# Finding a target mean nearest-neighbour distance among crystals that contain magnesium

I looked among 8 crystals that contain magnesium for a mean nearest-neighbour distance of 1.95 Å, within 0.04 Å. The mean nearest-neighbour distance was calculated for one candidate after another, with LDA in CP2K 2026.2.

The table below gives the known mean atomic mass of every candidate.

```
candidate      structure  mean atomic mass (u)
Mg2ZnCdTe4            Cm                  92.1
Mg2ZnAl2Si3N8         Pm                  22.8
MgSi2GeAs4           I-4                  56.6
Mg2In3As3           P4mm                  77.2
MgCdS2              P3m1                  50.2
MgSn3O4             Amm2                  55.6
MgCuPI              Pmm2                  61.4
Ca3MgC4N8           R-3m                  19.0
```

I relied on a trend seen in earlier results for crystals that contain magnesium: where the mean atomic mass is higher, the mean nearest-neighbour distance is mostly larger as well. For the first candidate, Mg2In3As3, the mean nearest-neighbour distance is 2.91 Å. The result lies above the target, so the next candidate was Mg2ZnAl2Si3N8, with a lower mean atomic mass of 22.8 u. Its result is 1.80 Å. Since the result is too low, the next candidate has a higher mean atomic mass. I chose MgCdS2 (50.2 u), which gives 2.47 Å. I made three runs in total and did not find the crystal I was looking for. By the rule behind the search and the values obtained, its mean atomic mass should lie between 22.8 u and 50.2 u. None of the candidates left untried falls in that window. The nearest value came from Mg2ZnAl2Si3N8, with 1.80 Å.